# Selection by band gap from crystals with the zinc-blende structure

For 15 crystals with the zinc-blende structure I look for a band gap of 1.001 eV, allowing 0.060 eV. The band gap is calculated in Elk with WC, one candidate after another. Before these calculations I relaxed the crystal structures with a different method, r2SCAN. I list the candidates with their mean atomic mass, which is known in advance.

| candidate | mean atomic mass (u) |
|---|---|
| BP | 20.9 |
| GeC | 42.3 |
| SiSn | 73.4 |
| CuCl | 49.5 |
| GaP | 50.3 |
| CdSe | 95.7 |
| MgTe | 76.0 |
| ZnSe | 72.2 |
| AlAs | 51.0 |
| HgTe | 164.1 |
| CdS | 72.2 |
| CdTe | 120.0 |
| BSb | 66.3 |
| CuI | 95.2 |
| InSb | 118.3 |

In earlier results for crystals with the zinc-blende structure, crystals with a higher mean atomic mass mostly had a smaller band gap. I rely on this when picking the next candidate. The first candidate is GaP, and its band gap comes out as 1.464 eV. That is too high, so I turn to a crystal with a higher mean atomic mass: MgTe, whose mean atomic mass is 76.0 u. It gives 2.295 eV. This goes against the rule: MgTe lies further from the target than before. So mean atomic mass alone does not settle the matter, and I continue. To bring the value down I take HgTe, whose mean atomic mass of 164.1 u is higher. It yields 0.000 eV. From the last two results, a straight line points to a mean atomic mass of about 125.7 u. I take CdTe, whose mean atomic mass of 120.0 u is the closest remaining, and get 0.523 eV. The result stays under the target, so the next candidate should have a lower mean atomic mass. For CuI, with 95.2 u, I get 1.042 eV. So this is the crystal the search was meant to find.